The search determines the biaxial strain in the (0001) plane at which the volume per atom of MnGeO3 (R-3) reaches 10.257 Å³ to within 0.009 Å³, using r2SCAN calculations in VASP 6.6.1. Values exist only at -1.5, -1, -0.5 and 0 %, with no intermediate settings.

At 0 % the result is 10.440 Å³. The result is too high, and because stretching a crystal usually gives it more volume, the correction points toward -1 %. The run there gives 10.317 Å³. By a straight line through the two latest runs, the target lies at about -1.49 %, so -1.5 % is next, giving 10.257 Å³. The result matches the target of 10.257 Å³ within the tolerance, so the search ends after three runs.